Which of 14 crystals that contain aluminium has a mean nearest-neighbour distance of 3.33 Å, within 0.04 Å? We calculate the mean nearest-neighbour distance with RPBE in SIESTA 5.4.2, one candidate at a time.

We already know the mean atomic mass of every candidate, as the table shows.

| candidate | structure | mean atomic mass (u) |
|---|---|---|
| InAlSb2 | Pmm2 | 96 |
| AlInSbN | Pmm2 | 69 |
| Ba4AlSn3 | Pmm2 | 117 |
| Al2AsP | R3m | 40 |
| TiAl2Ag | Heusler | 52 |
| Al3Mo | I4/mmm | 44 |
| AlIn2As3 | P3m1 | 80 |
| LaSc2AlO6 | R3 | 35 |
| Al2GaAs2P | P3m1 | 51 |
| Al2Cu3 | C2/m | 49 |
| Al2W | Cmmm | 79 |
| NbAlRu2 | Heusler | 81 |
| ScAlO3 | R3c | 24 |
| Ba2TaAlO6 | Fm-3m | 58 |

Earlier results on crystals that contain aluminium point to a trend: where the mean atomic mass is higher, the mean nearest-neighbour distance is mostly larger. This trend guides the choice.

The first candidate is AlInSbN. It gives 2.23 Å. Since the value lies below the target, we move to a higher mean atomic mass and take Ba4AlSn3, at 117 u. It yields 3.33 Å. The result lies within the tolerance of the target, which makes this the crystal we seek.